Which of 8 films that contain silicon has an ionisation energy of 8.038 eV, within 0.060 eV? The ionisation energy was calculated with RPBE in VASP 6.6.1, one candidate at a time. Be aware that the structures were not relaxed with the same method. The relaxation was done earlier with PBE.

For reference, here is the band gap of every candidate, taken from previous calculations.

| candidate | crystal structure | film | band gap (eV) |
|---|---|---|---|
| SiO2(110) | rutile | 6.0 Å | 4.011 |
| SiGe2C3(010) | Cm | 9.6 Å | 0.174 |
| Si5Ge(100) | I-4m2 | 7.8 Å, H-capped | 1.274 |
| SiGe5(11-20) | P3m1 | 8.1 Å, H-capped | 1.112 |
| BeSiN2(110) | I-42d | 5.8 Å | 2.993 |
| Si2GeC(100) | Pmn2_1 | 8.6 Å | 0.404 |
| Si3GeSn2(100) | Imm2 | 6.2 Å, H-capped | 0.951 |
| SiGe2C(11-20) | P3m1 | 7.2 Å | 0.237 |

Earlier results for films that contain silicon show that those with a larger band gap mostly have a higher ionisation energy. This guides the choice of the next candidate. A first calculation for SiGe2C3(010) yields an ionisation energy of 4.517 eV. Too low, so we looked for a larger band gap. The choice is SiO2(110), whose band gap is 4.011 eV, and the result is 8.008 eV. The search is finished: this is the crystal that was sought, found after two runs.